Among 14 crystals that contain copper, we look for one whose volume per atom equals 19.457 Å³ to within 0.500 Å³. The volume per atom is calculated with PBE in VASP, one candidate after another.

As a guide, the following table gives the known mean atomic mass of each candidate.

\begin{tabular}{lr}
\hline
candidate & mean atomic mass (u) \\
\hline
La2GaCu (P4/mmm) & 102.77 \\
CuIr (Cmmm) & 127.88 \\
Cu3AuSn4 (P2/m) & 107.81 \\
NbAlNiCu (P4mm) & 60.53 \\
Co10NiCu (P3m1) & 59.30 \\
CuSn (NiAs type) & 91.13 \\
TaCu3Se3S (R3m) & 80.07 \\
Mn7Cu17Pd4 (P4mm) & 67.52 \\
LaCuPb (P6\_3/mmc) & 136.55 \\
NiCu2Ag (R3m) & 73.41 \\
LiIn2Cu3 (P6\_3/mmc) & 71.20 \\
AlCuAg2 (P3m1) & 76.57 \\
MnAlCoCu (P4mm) & 51.10 \\
CuSe (P6\_3/mmc) & 71.26 \\
\hline
\end{tabular}

Our choice is guided by earlier results for crystals that contain copper, in which a higher mean atomic mass mostly went along with a larger volume per atom.

1. Beginning with NiCu2Ag, we find a volume per atom of 13.246 Å³.
2. To raise the result, a candidate with a higher mean atomic mass is selected: La2GaCu (102.77 u), giving 25.749 Å³.
3. A straight line through the last two results puts the target at a mean atomic mass of about 87.99 u. Of the crystals left, CuSn comes nearest, with 91.13 u, and it gives 19.375 Å³.

The result lies close enough to the target of 19.457 Å³, and this crystal is therefore the one sought.